The electron affinity was to come to 5.3 eV, within 0.1 eV, for one of 12 sheets that contain sulfur. The candidates were calculated singly with PBEsol in Quantum ESPRESSO.

Each candidate's band gap, known from previous calculations, is shown in the table below.

| candidate | band gap (eV) |
|---|---|
| Hf4PtSnS12 | 1.33 |
| Ta2MoS6 | 0.21 |
| Bi4Sb2S9 | 0.64 |
| CoPS4 | 0.81 |
| CdS | 0.77 |
| GeSnSe2S2 | 0.41 |
| HgPSe2S | 1.40 |
| HgBiSe2S | 0.69 |
| GaIn2S3 | 1.93 |
| TaRhS4 | 0.36 |
| GeSnBi4S8 | 0.54 |
| HfS3 | 0.97 |

Previous results for sheets that contain sulfur indicated that the electron affinity mostly fell as the band gap rose, those with a larger band gap having a smaller electron affinity. The search followed this.

The search began with GeSnSe2S2, which gave 5.6 eV. Being too high, the result pointed to a larger band gap. HgBiSe2S (0.69 eV) was calculated next and gave 4.5 eV. A straight line through the last two results put the target at a band gap of about 0.49 eV. Of the candidates left, GeSnBi4S8 came nearest, at 0.54 eV, and gave 5.3 eV. Its result matched 5.3 eV within the tolerance, which made it the crystal looked for.